Which of 12 crystals that contain gallium has a Young's modulus of 238 GPa, within 6 GPa? We calculated the Young's modulus with MACE-MPA-0 in MACE, one candidate at a time. Earlier calculations give the formation energy of every candidate. These values are listed below.

<table>
<tr><th>candidate</th><th>structure</th><th>formation energy (eV/atom)</th></tr>
<tr><td>Al2GaIn3Cu6O12</td><td>P-31m</td><td>-1.5382</td></tr>
<tr><td>CaAl2Ga2</td><td>Imm2</td><td>-0.3010</td></tr>
<tr><td>Ga3InBiAs3</td><td>Amm2</td><td>-0.2013</td></tr>
<tr><td>Ga3CuP2Se2</td><td>P-4m2</td><td>-0.4552</td></tr>
<tr><td>LuAl2GaO6</td><td>R3</td><td>-2.9897</td></tr>
<tr><td>Al2GaIn3Sb6</td><td>P31m</td><td>-0.1324</td></tr>
<tr><td>Ga7AsP6</td><td>Imm2</td><td>-0.4211</td></tr>
<tr><td>TiGaCo2</td><td>P4/mmm</td><td>-0.4327</td></tr>
<tr><td>Ga3In5Pt4</td><td>P-43m</td><td>-0.4954</td></tr>
<tr><td>Ga2Ni6B</td><td>P-62m</td><td>-0.3228</td></tr>
<tr><td>Ga4CO4</td><td>Cmc2_1</td><td>-1.4017</td></tr>
<tr><td>AlGaIn2Sb3As</td><td>Amm2</td><td>-0.1680</td></tr>
</table>

Among crystals that contain gallium, a higher formation energy mostly goes with a lower Young's modulus, according to earlier results. This trend guided the search.

1. The first calculation, for Al2GaIn3Sb6, gives 54 GPa.
2. The result falls short of the target. LuAl2GaO6, with its lower formation energy of -2.9897 eV/atom, gives 235 GPa.

This is the crystal that was sought.